**Finding the pressure that gives AlCuRuW (Pmmm) a target Fermi velocity**

Which pressure gives AlCuRuW (Pmmm) a Fermi velocity of 5.31 ×10⁵ m/s, to within 0.01 ×10⁵ m/s? Runs with PBEsol in CP2K settle the question. The structures come from an earlier relaxation with r2SCAN, not with the method used here. You can run the calculation only at 0, 2.5, 5 and 7.5 GPa.

Run one uses 0 GPa and returns 5.20 ×10⁵ m/s. The first value is too low, and the setting behind it already lies at the edge of the range. The remaining candidates all lie on one side, and 2.5 GPa comes next. It yields 5.26 ×10⁵ m/s. From a linear estimate, the target lies at about 4.6 GPa. You run the nearest setting, 5 GPa, which gives 5.31 ×10⁵ m/s. That meets the target within the tolerance. The search ends here, after three runs.